The minimum optical phonon frequency should be 64.09 cm⁻¹, within 6.00 cm⁻¹. Candidates: 9 crystals of three elements, calculated in turn with PBE in VASP. The candidates and their volumes per atom, as found in earlier calculations, are as follows.

| candidate | structure | volume per atom (Å³) |
|---|---|---|
| Hf3CN2 | P-3m1 | 11.978 |
| TaAlRu2 | P4/mmm | 14.804 |
| Al2GaSb3 | Imm2 | 30.179 |
| PbClF | P4/nmm | 21.090 |
| Mg3CuO4 | Pm-3m | 9.559 |
| LiAg2Pb | Heusler | 20.336 |
| ZrPtSi | half-Heusler | 19.201 |
| Ca2PI | R-3m | 30.087 |
| Li2MgIn | Heusler | 18.903 |

The choice of candidates follows a trend seen earlier for crystals of three elements. Those with a larger volume per atom mostly have a lower minimum optical phonon frequency.

1. The first candidate is Al2GaSb3. Its minimum optical phonon frequency comes out as 58.07 cm⁻¹.
2. Too low, so a crystal with a smaller volume per atom is next: Ca2PI (volume per atom 30.087 Å³). It gives 61.54 cm⁻¹.

This crystal is the one that was looked for, and the search ends.